# Finding the thickness of a film with (110) faces that gives MoSiGe (I4mm) a chosen density of states near the Fermi level

At what thickness of a film with (110) faces does the density of states near the Fermi level of MoSiGe (I4mm) come to 0.536 states/eV per atom, give or take 0.004 states/eV per atom? This search answers the question with PBEsol calculations run in GPAW. Runs are available at 4.6, 6.9, 9.2 and 11.5 Å and at no other settings.

The first run, at 6.9 Å, gives 0.711 states/eV per atom. Since the result is above the target and one run gives no direction, we add a run at 4.6 Å, which yields 0.744 states/eV per atom. That moved away from the target. We therefore try 11.5 Å, on the opposite side, and get 0.536 states/eV per atom. With this result inside the tolerance, we stop after three runs.